**The thickness of a film with (110) faces needed for a given ionisation energy of AlP (zinc blende)**

At which thickness of a film with (110) faces does the ionisation energy of AlP (zinc blende) reach 6.26 eV, within 0.02 eV? Calculations with HSE06@PBE in GPAW answer the question. The calculations start from structures that had already been relaxed with PBEsol. Calculations are available only at 3.9, 7.7, 11.6 and 15.5 Å.

The search begins at 11.6 Å, which gives 6.21 eV.

As the value falls short of the target and the direction is not yet known, the next run is at 3.9 Å. It gives 6.54 eV.

Since the target falls between the values at 3.9 Å and 11.6 Å, a run is made at 7.7 Å, which lies in between. It gives 6.26 eV.

The target is reached within the tolerance, and the search finishes here.

The runs are listed here in the order in which they were made.

| thickness (Å) | ionisation energy (eV) |
|---|---|
| 11.6 | 6.21 |
| 3.9 | 6.54 |
| 7.7 | 6.26 |